Using VASP with TASK, the search determines the pressure at which the median optical transition energy of SnS2 (P6_3mc) equals 6.61 eV, within a tolerance of 0.01 eV. The geometries entering the workflow had already been relaxed using r2SCAN+D3(BJ), not the method of the property calculations. Runs are possible only at the following settings: 0, 2, 4, 6 and 8 GPa.

At 0 GPa, the starting point, the result is 6.81 eV.

With the starting setting at the edge of what is available and its result above the target, the search can only proceed in one direction. It moves to 4 GPa, where the calculation returns 6.71 eV.

A linear estimate based on the last two runs gives about 8.0 GPa, and the run at the nearest available setting, 8 GPa, results in 6.61 eV.

The value is close enough to the target, and the workflow ends the search at this point.